**Selecting a crystal by maximum lasting d-shell moment from crystals that contain nickel**

Candidates come from a set of 12 crystals that contain nickel, and PBEsol+DMFT calculations in w2dynamics give the maximum lasting d-shell moment of each in turn until one reaches 1.81 μB, within 0.07 μB. The crystal structures come from a prior relaxation with r2SCAN. DMFT describes the paramagnet at 600 K.

The table below collects the maximum instantaneous d-shell moment of the candidates from earlier calculations.

| candidate | structure | max. instantaneous moment of a d shell (μB) |
|---|---|---|
| GaNi9Ge2 | P-3m1 | 1.0 |
| NiPtSi2 | Pmn2_1 | 1.0 |
| Al3Ni2Ag | P4/mmm | 0.9 |
| Co2Ni4Pt3 | C2/m | 1.8 |
| CaNi4O8 | R-3m | 1.8 |
| Ni2BC | P2_1/m | 1.0 |
| BaNi3O4 | Cmmm | 1.9 |
| Ba3Ni | Cmmm | 0.8 |
| TiAl3Ni2 | P-3m1 | 1.7 |
| Ni3Sn2Sb | P6/mmm | 1.0 |
| AlNi2AgTe4 | I-42m | 1.0 |
| Ni2Si | antifluorite | 1.0 |

The choice follows a trend in earlier results for crystals that contain nickel: where the maximum instantaneous d-shell moment is larger, the maximum lasting d-shell moment is mostly larger as well.

A calculation on GaNi9Ge2 opens the search and returns 0.13 μB.

Since the value is too low, the next choice is BaNi3O4, with a larger maximum instantaneous d-shell moment of 1.9 μB. The calculation returns 1.85 μB.

With this result, the crystal matches the target, and the search finishes.